## Setting the volume per atom of Li4PCl (R-3m) by adjusting the biaxial strain in the (0001) plane

The question is at which biaxial strain in the (0001) plane the volume per atom of Li4PCl (R-3m) reaches 18.41 Å³, within 0.09 Å³. I answered it with calculations using vdW-DF-cx in SIESTA. Keep in mind that calculations could only be done for -4.5, -3, -1.5 and 0 %.

Starting at 0 %, the result is 18.57 Å³.

Here the physics helps: stretching a crystal usually gives it more volume. With the current value too high, the search moves to −3 %, giving 17.71 Å³.

Between −3 % and 0 % the target is crossed, so −1.5 % comes next. That gives 18.14 Å³.

In the end no available setting works. The target, 18.41 Å³, lies between the results of the neighbouring settings −1.5 % and 0 %, and both fall outside the tolerance. 0 % is closest, at 18.57 Å³, and a straight-line estimate between the two puts the target near −0.6 %.